Candidates: 13 films that contain fluorine. Target: an ionisation energy of 8.013 eV, within 0.200 eV. Method PBEsol, code SIESTA, one candidate per run. The table lists the band gap of every candidate, taken from earlier calculations.

```
candidate        crystal structure                              film  band gap (eV)
Na2ClF(110)                 P4/mmm                             5.3 Å            5.5
MgFeF4(100)                   Cmmm                             6.7 Å            0.2
Si4F(111)                        –  13 Å, H-capped, F at the surface            0.7
NaF(001)                 rock salt                            13.9 Å            6.1
CdF2(110)                 fluorite                             3.9 Å            3.2
MgZnF4(100)                P-42_1m                             9.5 Å            4.8
YTeF(11-20)                   R-3m                             6.1 Å            1.0
ZnCdPF(11-20)                P-6m2                             8.1 Å            0.9
CaF2(111)                 fluorite                            15.7 Å            7.1
CsNbF6(11-20)                  R-3                             4.0 Å            5.6
BaSrI2F2(11-20)               R-3m                             6.4 Å            3.3
CaHfO2F2(11-20)                R3m                             7.4 Å            4.4
Cs2NF(100)                       –            7 Å, Cs at the surface            0.6
```

Earlier results for films that contain fluorine show that those with a larger band gap mostly have a higher ionisation energy. This guides the choice. Starting with BaSrI2F2(11-20) gives an ionisation energy of 5.075 eV. To bring the value up, CaF2(111) is taken next, with a larger band gap of 7.1 eV. It gives 7.891 eV. This is the crystal that was looked for, after two runs.